Ti4PdPt3Sn4 (P-43m): reaching a target effective electron mass by varying the shear strain between [110] and [001]

Target: an effective electron mass of 1.66 mₑ for Ti4PdPt3Sn4 (P-43m), within 0.02 mₑ. The shear strain between [110] and [001] is varied. Runs use PBEsol in VASP. Runs are available only at 0, +2.25, +4.5 and +6.75 %.

Run 1 at 0 % gives 1.32 mₑ. The first run used the setting at the end of the range, and its value was too low. Only settings on one side remain. The next run uses +2.25 % and gives 1.35 mₑ. Right direction, but not far enough. So the next run is at +4.5 %. Result: 1.44 mₑ. That step was too small. The next run goes further, to +6.75 %. It gives 1.66 mₑ. This is within the tolerance. The search ends.